This section locates, by HSE06+D3(BJ)-ATM calculations in the unnamed code, the biaxial strain in the (001) plane for which the minimum direct gap of GaCuSeS (Cc) equals 1.53 eV within 0.01 eV. Prior to these calculations, the structures were relaxed with PBE. Calculations are available only at -0.75, 0, +0.75 and +1.5 %.

The first run, at +1.5 %, gives 1.47 eV.
At the extreme setting the first result was too low, which leaves settings on one side only. The next run, at 0 %, gave 1.53 eV.
The target of 1.53 eV is thus met within the tolerance, and the search stops here.